Which of 14 crystals that contain titanium has a formation energy of −1.60 eV/atom, within 0.10 eV/atom? We calculate the formation energy with r2SCAN+rVV10 in the unnamed plane-wave code, one candidate at a time. The mean nearest-neighbour distance of each candidate is known from earlier calculations and is listed in the table below.

```
candidate  structure  mean nearest-neighbour distance (Å)
CaTiO3           R-3                                 1.96
TiAlCuRh       F-43m                                 2.61
TiSi3SnC3       P3m1                                 1.99
Ca2ZrTiO6       I4/m                                 2.06
TiMo3Te8       P-6m2                                 2.73
MgTiO3           R-3                                 1.90
ZrTiS4      P2_12_12                                 2.39
TiZn2PbO6         R3                                 1.96
Ca2ZrTiO6     P4/mmm                                 2.12
TiFeCl6           R3                                 2.38
TiPbTeO2        I4mm                                 2.31
La2TiPbO6        R-3                                 2.10
TiTaAg2         P2/m                                 2.82
TiCoSi         P-62m                                 2.39
```

We can use a trend from earlier results for crystals that contain titanium: those with a larger mean nearest-neighbour distance mostly show a higher formation energy. The first candidate is TiAlCuRh, and its formation energy comes out as −0.67 eV/atom. The result is too high. Going to a smaller mean nearest-neighbour distance leads us to TiCoSi (mean nearest-neighbour distance 2.39 Å), with a result of −0.76 eV/atom. Because the last result is too high, the next choice is Ca2ZrTiO6 (P4/mmm), a crystal with a smaller mean nearest-neighbour distance (2.12 Å). It gives −3.43 eV/atom. From a straight line through the two most recent results, the target corresponds to a mean nearest-neighbour distance of about 2.31 Å. The closest remaining crystal is TiPbTeO2 (2.31 Å), with a result of −1.73 eV/atom. We next take TiFeCl6, whose mean nearest-neighbour distance of 2.38 Å is closest to the linear estimate of 2.32 Å from the last two results. It gives −1.61 eV/atom. This crystal meets the target within the tolerance, and no further candidates need to be checked.